The target is a density of 18.405 g/cm³ for InPt3 (Cu3Au type), within 0.010 g/cm³. To find the biaxial strain in the (001) plane that gives it, runs with PBEsol in Quantum ESPRESSO were made. Calculations can only be run at -1.5, -1, -0.5 and 0 %.

The search begins at 0 %, which gives 18.328 g/cm³. So far the value is too low. Since stretching a crystal usually lowers its density, the next setting lies on the side that corrects this, and -0.5 % gives 18.400 g/cm³. This lies within the tolerance, and the search ends here.